At what strain along [0001] under uniaxial stress does the uniaxial stress of AuPdSn2 (P-3m1) reach −0.8 GPa, to within 0.1 GPa? This question is addressed here by calculations with PBE in Quantum ESPRESSO. The set of settings at which calculations were possible is limited to -1.5, -0.75, +0.75 and +1.5 %.

Calculated at −1.5 %, the value is −1.6 GPa. At this stage the result is too low. It is known that more stretching needs more tensile stress, and the search therefore moves to +0.75 %. This setting gives 0.7 GPa.

A straight line through the last two results reaches the target at about −0.72 %. The nearest available setting is −0.75 %, which gives −0.8 GPa. Since this agrees with the target of −0.8 GPa to within the tolerance, the search concludes after three runs.